# Memo: band gap requirement and candidate selection among crystals of four elements

This memo reports a search among 13 crystals of four elements for one with a band gap of 0.45 eV, to within 0.10 eV. Candidates are calculated one after another with PBE using ABINIT 10.8.3. Below are the candidates with their formation energy, obtained in earlier calculations.

```
candidate   structure  formation energy (eV/atom)
BaCaRe2H18      P-3m1                      -0.250
In4Sb2AsP         R3m                      -0.137
LaScAl2O6       P-3m1                      -3.069
Ba2TaBiO6       Fm-3m                      -2.501
AlGa2InP4        Aem2                      -0.423
CsGeBr2Cl          Cm                      -1.288
TiSnPb2O6      P4/mmm                      -1.771
Zr2SiGeO8        Cmm2                      -2.598
LiMgVO4          Cmcm                      -2.524
Ba2SrHf3O9     P4/mmm                      -3.318
Al2Ga2GeO8         Cm                      -2.209
Rb4AuRhC4       P-3m1                       0.077
NbCrCN            R3m                      -0.513
```

Earlier results for crystals of four elements show that those with a higher formation energy mostly have a smaller band gap. This guides the choice of candidates.

1. Starting with Zr2SiGeO8 gives a band gap of 2.49 eV.
2. Next, NbCrCN, picked for its higher formation energy of -0.513 eV/atom because the last value was too high. It returns 0.00 eV.
3. From the last two results, a linear estimate calls for a formation energy of roughly -0.890 eV/atom. Next is CsGeBr2Cl, with -1.288 eV/atom, returning 1.48 eV.

After three runs, the search ends without a candidate. The guiding rule and the data collected place the required formation energy between -1.288 eV/atom and -0.513 eV/atom, and no remaining untried candidate lies there. Closest result: NbCrCN, with 0.00 eV.